We want a crystal with a band gap of 1.03 eV, within 0.20 eV, from a list of 10 crystals of space group C2/m that contain bromine. Method: PBEsol, program: VASP 6.6.1, one candidate per run.

Here is the mean atomic mass for every candidate, known before the search:

| candidate | mean atomic mass (u) |
|---|---|
| BaFe2P2Br2 | 67.25 |
| PbSbS2Br | 94.60 |
| Na3Li3Br2Cl4 | 32.62 |
| Bi7Br3 | 170.26 |
| MnH4Br2O2 | 27.86 |
| Bi3Se4Br | 127.84 |
| Na5Br2Cl3 | 38.11 |
| Ag5BrCl4 | 76.11 |
| Cs3Mg3Br7Cl2 | 73.46 |
| NaLi5Br2Cl4 | 29.94 |

Among crystals of space group C2/m that contain bromine, a higher mean atomic mass mostly goes with a smaller band gap in earlier results. We use that to guide the choice.

Starting with NaLi5Br2Cl4: 5.14 eV. Since the value exceeds the target, the next candidate is Bi3Se4Br, whose mean atomic mass is higher at 127.84 u. Its result is 0.92 eV. That matches 1.03 eV within the tolerance, so this is our crystal.